Our target is a density of 9.301 g/cm³ for Cu5Ag3 (P2/m), within 0.007 g/cm³, and the setting to vary is the biaxial strain in the (001) plane. Each run is a PET-OMat-S calculation in UPET 0.3.1. The calculations can only be run at a fixed set of settings, however: -1.5, 0, +1.5 and +3 %.

We begin at 0 %, which yields 9.384 g/cm³. At this point the value is too high. It is well established that stretching a crystal usually lowers its density, so +3 % is the sensible next step. It gives 9.304 g/cm³. That is within the tolerance, so the search stops here.